Screening films with (110) faces for a wanted ionisation energy

Which of 16 films with (110) faces has an ionisation energy of 5.1 eV, within 0.1 eV? The ionisation energy is calculated with LDA in GPAW 26.7.0, one candidate at a time. The crystal structures were relaxed beforehand with PBEsol.

From earlier calculations, the candidates have the following band gaps.

```
candidate,crystal structure,film,band gap (eV)
Pb2SeS(110),P4mm,15.3 Å,0.57
Si(110),Ia-3,"7.0 Å, H-capped",1.01
HgS(110),–,"10 Å, S at the surface",0.46
InP(110),zinc blende,8.3 Å,1.28
LiInSe2(110),I-42d,8.4 Å,1.74
Na2Mg2SbAs(110),Pmma,9.0 Å,0.79
Ga2SbP(110),–,"9 Å, P at the surface",0.32
AlSb(110),zinc blende,4.4 Å,1.36
ZnSe(110),–,"8 Å, Se at the surface",1.86
MgSiAs2(110),I-42d,10.5 Å,0.90
GaN(110),zinc blende,7.9 Å,1.60
GaAgSe2(110),I-42d,4.2 Å,2.12
Cd2As2O7(110),C2/m,16.4 Å,1.71
AgGaS2(110),I-42d,16.0 Å,1.34
BaPbTe2(110),–,"10 Å, Pb at the surface",0.73
ZnBeO2(110),I-42d,7.5 Å,2.69
```

Among films with (110) faces, a larger band gap has mostly gone with a higher ionisation energy in earlier results, and the choice follows this.

For MgSiAs2(110), tried first, the ionisation energy comes out at 5.4 eV. Too high. Next is BaPbTe2(110), whose band gap is smaller (0.73 eV). Result: 5.5 eV. BaPbTe2(110) contradicts the rule of thumb, moving away from the target. The band gap is not all that counts, and the search goes on. To come down, the search turns to a smaller band gap: HgS(110) (band gap 0.46 eV) yields 5.7 eV. The result for HgS(110) moved away from the target, against the rule of thumb, so band gap is not all that counts. The search continues. To come down, the search turns to a smaller band gap: Ga2SbP(110) (band gap 0.32 eV) yields 5.1 eV. This is the crystal sought. The search took four runs.